## On the uniaxial strain along z needed for a given pressure in PtS2 (CdI2 type)

Calculations with PBE+D3(BJ) in the unnamed plane-wave code are used to find at which uniaxial strain along z the pressure of PtS2 (CdI2 type) comes to 0.8 GPa, within 0.1 GPa. Runs could be performed at -2, -1.5, -0.5 and +1.5 % and at no other settings.

To begin with, a run at -1.5 % gives 0.6 GPa.
The value so far was too low. Since stretching a crystal lowers the pressure in it, the next run moved to -2 %, which gave 0.8 GPa.
The result falls within the tolerance, which concluded the search.